Biaxial strain in the (001) plane and the mean nearest-neighbour distance of ZrO2 (P4_2/nmc)

The task is to find the biaxial strain in the (001) plane that brings the mean nearest-neighbour distance of ZrO2 (P4_2/nmc) to 2.061 Å. A deviation of up to 0.001 Å is accepted. We use LAK in VASP. Only the settings -2.4, -1.6, -0.8 and 0 % are available for runs.

The first run, at 0 %, gives 2.079 Å. The value so far is too high. It is known that stretching a crystal usually moves its atoms apart. The next run therefore used -0.8 % and gave 2.070 Å. The last two runs define a straight line. It meets the target near -1.60 %. The nearest setting we can use is -1.6 %, which gives 2.061 Å. This is close enough to the target of 2.061 Å. The search stops here.

All runs described above are listed here in order.

```
strain (%)  mean nearest-neighbour distance (Å)
0                                         2.079
-0.8                                      2.070
-1.6                                      2.061
```